Search among crystals of space group C2 for a given formation energy

The 14 candidates are crystals of space group C2, and the aim is a formation energy of -2.64 eV/atom within 0.10 eV/atom. Calculations use PBE in SIESTA, one candidate per run.

Known volume per atom of the candidates, from previous calculations:

```json
[
  {"candidate": "ScInSi2O7", "volume per atom (Å³)": 12.150},
  {"candidate": "Na4SiCS6", "volume per atom (Å³)": 22.847},
  {"candidate": "Al2GaIn2Sb5", "volume per atom (Å³)": 32.840},
  {"candidate": "Si3GeO8", "volume per atom (Å³)": 13.877},
  {"candidate": "Si3C", "volume per atom (Å³)": 15.348},
  {"candidate": "SiGe3S8", "volume per atom (Å³)": 24.583},
  {"candidate": "Al2GaIn2As5", "volume per atom (Å³)": 26.201},
  {"candidate": "Li4ZrHfO6", "volume per atom (Å³)": 10.348},
  {"candidate": "YScSi2O7", "volume per atom (Å³)": 12.412},
  {"candidate": "SiCO4", "volume per atom (Å³)": 13.195},
  {"candidate": "HfCoNiSi2", "volume per atom (Å³)": 13.568},
  {"candidate": "Ti7CrCN3", "volume per atom (Å³)": 12.580},
  {"candidate": "Zn2CdO3", "volume per atom (Å³)": 13.742},
  {"candidate": "HfZnSi2O7", "volume per atom (Å³)": 11.833}
]
```

The choice was guided by earlier results for crystals of space group C2: where the volume per atom is larger, the formation energy is mostly higher as well.

The search starts with Si3GeO8, for which a formation energy of -2.29 eV/atom is obtained. Since the last value exceeds the target, a candidate with a smaller volume per atom is chosen. HfZnSi2O7 (11.833 Å³) gives -2.68 eV/atom. This crystal is the one sought, and the search ends.